### Density as a criterion for choosing among crystals of space group P6/mmm

The aim is to identify, among 9 crystals of space group P6/mmm, a crystal with a density within 0.10 g/cm³ of 3.76 g/cm³. The density is obtained with PBE in the unnamed plane-wave code for a single candidate at a time.

The candidates, together with their known mean atomic mass, are as follows:

| candidate | mean atomic mass (u) |
|---|---|
| Nb3C2 | 60.55 |
| Zn2SnN | 65.87 |
| Al3Ru | 45.50 |
| SnO | 67.35 |
| Sn2Se | 105.46 |
| Na2Be | 18.33 |
| Si3C2 | 21.66 |
| CsSn2 | 123.44 |
| ZnGe2N | 56.16 |

Earlier results for crystals of space group P6/mmm show that those with a higher mean atomic mass mostly have a higher density. This guides the choice of candidates. Starting with SnO, one obtains a density of 5.48 g/cm³. As the result exceeds the target, the next candidate should have a lower mean atomic mass. Si3C2, with 21.66 u, gives 1.98 g/cm³. A straight line through the preceding two results points to a mean atomic mass of about 44.90 u. The candidate nearest this value is Al3Ru (45.50 u), for which 4.44 g/cm³ is obtained. The search is concluded with a negative result. According to the results so far and the rule applied, the mean atomic mass of the sought crystal ought to lie in the interval from 21.66 u to 45.50 u. Every untried candidate lies outside it. The closest value recorded is 4.44 g/cm³, for Al3Ru.